### On the share of Zn replaced by Cd required for a given lattice parameter c of ZnO (wurtzite)

At what share of Zn replaced by Cd does the lattice parameter c of ZnO (wurtzite) reach 5.65 Å, to within 0.02 Å? This question is addressed here by calculations with PBEsol in the unnamed code. The set of settings at which calculations were possible is limited to 0, 33.3, 50, 83.3 and 100 %.

The search begins at 50 %, where the value obtained is 5.43 Å. This falls below the target. A second calculation, at 0 %, is needed to determine the direction of change, and it gives 5.21 Å.

The previous step went in the wrong direction. The next run is therefore placed on the opposite side, at 83.3 %, and yields 5.61 Å. Since the last step fell short, the next run proceeds further in the same direction, to 100 %. It gives 5.66 Å. The result is therefore within the tolerance, and the search concludes.